Among 11 point defects in crystals that contain antimony, the one with a change in volume per atom of -1.093 %, within 0.100 %, was sought. The change in volume per atom was calculated for one candidate at a time with rVV10 in the unnamed plane-wave code. The following table gives the distance to the site's neighbours of the candidates, taken from earlier calculations.

```
candidate    crystal structure                                                                defect  mean distance to neighbours (Å)
GeSb2Te3Se                 R3m  Cl-doped, −1.5% biaxial strain in the (0001) plane, cell of 28 atoms                            2.966
GeSb2Te4                   R3m                                            Hf-doped, cell of 28 atoms                            2.951
BiSbTeSe2                  R3m                                             I-doped, cell of 35 atoms                            3.398
GeSb2Te2S2                 R3m                                                              7.14% Cl                            3.169
Ge2Sb2Te5                P-3m1                                            Cr-doped, cell of 36 atoms                            2.862
SbAsSe3                   Pnma                                            Sn-doped, cell of 40 atoms                            2.987
SnSb4Se7                 P-3m1                                             P-doped, cell of 48 atoms                            2.914
Sc2GeSb2Te7               P3m1                                            As-doped, cell of 36 atoms                            2.680
Sb4Te3Se3                 C2/m                                            Pb-doped, cell of 30 atoms                            3.179
GeSb2S4                    R3m                                            Mg-doped, cell of 28 atoms                            2.684
SnSb2Te4                  R-3m                                            Ga-doped, cell of 28 atoms                            3.140
```

Earlier results for point defects in crystals that contain antimony show that those with a larger distance to the site's neighbours mostly have a larger change in volume per atom. This relation was used to guide the choice of candidates.

For Pb-doped Sb4Te3Se3, the first candidate, the calculation gave 0.292 %.

As the value exceeded the target, P-doped SnSb4Se7, whose distance to the site's neighbours is smaller at 2.914 Å, was calculated next and gave -1.052 %.

This crystal was therefore identified as the one sought, after two runs.